# Searching crystals of space group R3m for a given maximum zone-centre phonon frequency without LO shift

We look among 13 crystals of space group R3m for one whose maximum zone-centre phonon frequency without LO shift equals 255 cm⁻¹ to within 20 cm⁻¹. Each candidate in turn receives a PET-OMAD-S calculation in UPET.

We know the mean atomic mass of all candidates in advance, as the table below shows.

| candidate | mean atomic mass (u) |
|---|---|
| Al5As2P3 | 37.8 |
| CdRuBiP | 113.4 |
| YSc3Al3N7 | 28.8 |
| Al2O3 | 20.4 |
| HfTaVC2 | 86.9 |
| AlInBi2 | 139.9 |
| AlBSb2 | 70.3 |
| HfNbSiC | 77.9 |
| MgZnSe2 | 61.9 |
| Ge3Pb | 106.3 |
| Zr2Nb2MoN5 | 53.4 |
| AlGaBiAs | 95.2 |
| Li4Ga2CdPd | 48.3 |

The choice of the next candidate follows a trend seen in earlier results for crystals of space group R3m: a higher mean atomic mass mostly comes with a lower maximum zone-centre phonon frequency without LO shift.

We take CdRuBiP first and obtain a maximum zone-centre phonon frequency without LO shift of 415 cm⁻¹.

This result is too high, so we turn to a crystal with a higher mean atomic mass: AlInBi2, whose mean atomic mass is 139.9 u. It gives 266 cm⁻¹.

The crystal therefore satisfies the condition, and the search stops here.